Calculations with HSE06@PBE in GPAW are used to determine the biaxial strain in its plane at which the ionisation energy of Bi2Sb2Te3Se3 (single layer) equals 5.40 eV, within 0.02 eV. The crystal structures had been relaxed beforehand with PBE. Calculations are available only at the following settings: -1.6, -0.8, 0, +0.8 and +1.6 %.

A first calculation at 0 % gives 5.53 eV. Being too high, and with the direction not yet known from one run, the result calls for a second run at +0.8 %. This gives 5.58 eV. The linear estimate from the last two runs is about -2.08 %. The run is made at -1.6 %, the nearest available setting, and gives 5.32 eV. A linear estimate based on the last two runs points to about -0.86 %, and the nearest available setting, -0.8 %, yields 5.41 eV. This lies within the tolerance of the target value, and the search ends here.

The runs described above are given in the table below in chronological order.

| strain (%) | ionisation energy (eV) |
|---|---|
| 0 | 5.53 |
| 0.8 | 5.58 |
| -1.6 | 5.32 |
| -0.8 | 5.41 |